Target: a formation energy of −2.9254 eV/atom, within 0.0900 eV/atom. Candidates: 12 crystals that contain lead. Each is calculated in turn with MACE-MPA-0+D3(BJ) in MACE. The candidates and their known mean atomic masses are as follows.

```
candidate            mean atomic mass (u)
Hg2Pb3SeS4 (R3m)                    123.0
Ti2SnPb3O9 (Cm)                      65.3
Cs2BaPbCl6 (P4/mmm)                  82.3
HfTiPb2O6 (Pmm2)                     73.7
SnPbO3 (Cmcm)                        74.8
ScPb2BiO6 (Imm2)                     76.4
SrTi2PbO6 (Fm-3m)                    48.7
PbTiO3 (P4mm)                        60.6
Nb2PbBi2O9 (I4/mmm)                  68.2
Cs2Pb2Br3Cl3 (Fmmm)                 102.6
CdPbSeS (R3m)                       107.7
GePbAsP (R3m)                        96.4
```

Guide for the search: earlier results for crystals that contain lead. In these, the formation energy is mostly higher where the mean atomic mass is higher.

1. Run 1: HfTiPb2O6. Result: −2.6461 eV/atom.
2. Too high. The next pick is Nb2PbBi2O9, whose mean atomic mass is lower, at 68.2 u. It gives −2.1115 eV/atom.
3. Against expectation, Nb2PbBi2O9 moved the result away from the target. The mean atomic mass does not explain everything. Since the value is too high, SrTi2PbO6 follows. Its mean atomic mass of 48.7 u is lower. The calculation gives −2.9543 eV/atom.

This crystal matches the target of −2.9254 eV/atom. The search is complete after three runs.